This search looks for the biaxial strain in the (001) plane that gives LiGeBO4 (I-4) a density of 3.488 g/cm³, to within 0.008 g/cm³. Each run is a SevenNet-0 calculation in SevenNet. Runs can be made at -2.4, -1.2, 0, +1.2 and +2.4 % only.

A first calculation at 0 % yields 3.534 g/cm³.

So far the value was too high. The search moved to +1.2 % because stretching a crystal usually lowers its density. This run gave 3.493 g/cm³. The result lies within the tolerance. No further runs were needed.